## Pressure and the lattice parameter a of NiPtSi2 (Pmc2_1)

Question: at which pressure does the lattice parameter a of NiPtSi2 (Pmc2_1) reach 3.44 Å, within 0.01 Å? Calculations with PBE in SIESTA answer it. Only the following settings are available: 0, 5, 10 and 15 GPa.

A first calculation at 0 GPa yields 3.47 Å. Because pressure usually shortens the lattice parameters and the current value is too high, the next setting to try is 10 GPa. This yields 3.41 Å. From the last two runs, a straight line puts the target at about 5.0 GPa. At 5 GPa the value is 3.44 Å. This lies within the tolerance. The search ends.

The following table gives each run in the order it was made.

| pressure (GPa) | a (Å) |
|---|---|
| 0 | 3.47 |
| 10 | 3.41 |
| 5 | 3.44 |